The target is a density of 5.518 g/cm³ (within 0.070 g/cm³) for ZnGeP2 (I-42d). Calculations with HSE06 in VASP locate the required share of P replaced by Sb. The accessible settings are limited to 0, 25, 50, 75 and 100 %.

At 50 %, the initial calculation yields 5.012 g/cm³. The value falls short of the target. Since a single run gives no direction, we try 25 % next, obtaining 4.635 g/cm³. A straight line through the last two runs reaches the target near 84 %. The nearest available setting, 75 %, gives 5.324 g/cm³. Next comes 100 %, the setting closest to the linear estimate of about 89 %. It gives 5.532 g/cm³. This value is within the tolerance, and the search stops here after four runs.

In order of execution, the calculations discussed above are as follows.

| share replaced (%) | density (g/cm³) |
|---|---|
| 50 | 5.012 |
| 25 | 4.635 |
| 75 | 5.324 |
| 100 | 5.532 |